### Fermi velocity of NbV (Cmmm) versus biaxial strain in the (010) plane: search for a target value

For NbV (Cmmm), the biaxial strain in the (010) plane giving a Fermi velocity of 4.26 ×10⁵ m/s (within 0.03 ×10⁵ m/s) is determined by LAK calculations in VASP. Runs can be made at -2.4, -1.2, 0, +1.2 and +2.4 % and at no other settings.

At 0 %, the first run yields 4.07 ×10⁵ m/s.

The value is too low. With a single run the direction is unclear, so a second run is made at -1.2 %. It gives 4.25 ×10⁵ m/s. The result is within tolerance, which ends the search after two runs.